This search concerns NbB2 (P6/mmm): which share of B replaced by Al gives a lattice parameter c of 3.343 Å, within 0.002 Å? Each run is a PET-OMat-S calculation in UPET. We can only run the calculations at 0, 2.78, 6.25 and 12.5 %.

First setting: 0 %. Result: 3.330 Å.

The value from the first run, made at the extreme setting, is too low. With only one direction left, we take 6.25 % next. The result is 3.352 Å.

The linear estimate from the last two runs puts the target near 3.7 %. We run at 2.78 %, the closest setting available, and get 3.344 Å.

That result is close enough to the target of 3.343 Å, and we stop after three runs.